Calculations with HSE06 in the unnamed code were run to find the strain along [001] under uniaxial stress that brought the volume per atom of YN (rock salt) to 14.48 Å³ within 0.01 Å³. The available runs covered -0.75, 0, +0.75 and +1.5 %, and nothing in between or beyond.

The first run, at 0 %, gave 14.54 Å³.

Because stretching a crystal usually gives it more volume, and because the value so far was too high, the search continued with -0.75 %. This run gave 14.48 Å³.

This satisfied the target value, 14.48 Å³, within the tolerance. The search was stopped after two runs.